A search among crystals that contain silver for a given minimum direct gap

Which of 13 crystals that contain silver has a minimum direct gap of 1.26 eV, within 0.10 eV? The minimum direct gap is calculated with HSE06 in VASP, one candidate at a time.

Values of mean nearest-neighbour distance for all candidates are available from previous calculations:

```
candidate             mean nearest-neighbour distance (Å)
MgAg2SiTe4 (I-4)                                     2.63
Ag2HgSiTeSe3 (Cm)                                    2.46
Al2CuAgO4 (P-6m2)                                    1.92
Mg2GaAgS4 (I-42m)                                    2.36
AlGa3Ag4Te8 (C2)                                     2.68
AlAgS2 (I-42d)                                       2.34
GaInAg2S4 (I-42m)                                    2.39
AlAgSeS (I2_12_12_1)                                 2.38
GaInCuAgSe4 (I-4)                                    2.48
ZnAgPO4 (I-4)                                        1.72
InCdAgSiSe4 (I-4)                                    2.63
Ag2Te (Cmcm)                                         2.71
GaAgHg2Te4 (I-4)                                     2.71
```

Among crystals that contain silver, those with a larger mean nearest-neighbour distance have mostly had a smaller minimum direct gap in earlier results, and the search uses this as a guide. The search starts with AlAgSeS, which gives 2.75 eV. Too high. Moving to a larger mean nearest-neighbour distance, the next candidate is Ag2Te (2.71 Å), with a result of 1.23 eV. The result agrees with the target of 1.26 eV within the tolerance. The search ends with this crystal.